Shear modulus of crystals of four elements: search for a target value

Among 16 crystals of four elements, one with a shear modulus of 93.4 GPa, within 4.0 GPa, was sought. Each candidate was calculated in turn with PBEsol in VASP 6.6.1.

Earlier calculations had already given the formation energy of every candidate. These values are listed below.

\begin{tabular}{lrr}
\hline
candidate & structure & formation energy (eV/atom) \\
\hline
YTaSi2O8 & I-4m2 & -3.0734 \\
ZrGe2SnO8 & C222 & -2.0942 \\
BeGeAsP & I2\_12\_12\_1 & -0.2093 \\
Hg4TeSe2S & P-42m & -0.1647 \\
MgZn3Se2S2 & Cmm2 & -0.8634 \\
La2AlGaO6 & P4/mmm & -3.1014 \\
BaSrZr2O6 & Pmm2 & -3.3800 \\
Be2SiSnSb4 & I-4 & 0.0795 \\
SrCaTi2O6 & Fm-3m & -3.2480 \\
ZnIn2SeS3 & Cm & -0.6162 \\
Sc6InSnC2 & Fm-3m & -0.8056 \\
Sc2AlGaN4 & Cm & -1.3556 \\
Cd2SnSe2S & I4mm & -0.4577 \\
ZnBeTeS & R3m & -0.4631 \\
CuTeCN & R3m & 0.3757 \\
CaLaAlO4 & I4mm & -3.3166 \\
\hline
\end{tabular}

The choice was guided by earlier results for crystals of four elements, in which a higher formation energy mostly went with a lower shear modulus.

The first candidate was ZrGe2SnO8, with a shear modulus of 56.6 GPa. The value was below the target. A lower formation energy was needed, and CaLaAlO4, at -3.3166 eV/atom, gave 91.5 GPa. That result was within the tolerance, and the search among the crystals ended with this one.